Here the aim is to adjust the strain along a shortest lattice vector under uniaxial stress until the electron affinity of GeSnSe2S2 (single layer) comes within 0.010 eV of 5.546 eV. Each run is a calculation with r2SCAN in GPAW. It should be kept in mind that runs are possible at -2, -1, 0, +1 and +2 % and at no other settings.

At 0 %, the calculated value is 5.623 eV. Because the value is too high and one run gives no sense of direction, we make a second run, at +2 %. This gives 5.744 eV.

A linear estimate from the last two runs places the target near −1.3 %. The closest setting we can use is −1 %, and there the result is 5.550 eV. The value agrees with the target of 5.546 eV within the tolerance, which concludes the search after three runs.